# Reaching a target density in CdTe (wurtzite) by varying the biaxial strain in the (0001) plane

We want the biaxial strain in the (0001) plane at which CdTe (wurtzite) has a density of 5.81 g/cm³. A deviation of up to 0.01 g/cm³ is acceptable. The calculations use PBEsol in GPAW. Only the settings -1, -0.5, 0, +0.5 and +1 % are open to us.

At 0 %, the first run yields 5.88 g/cm³.

So far the value is too high. We know that stretching a crystal usually lowers its density. The search therefore moves to +1 %. The result is 5.81 g/cm³.

This meets the target within the tolerance. The search took two runs.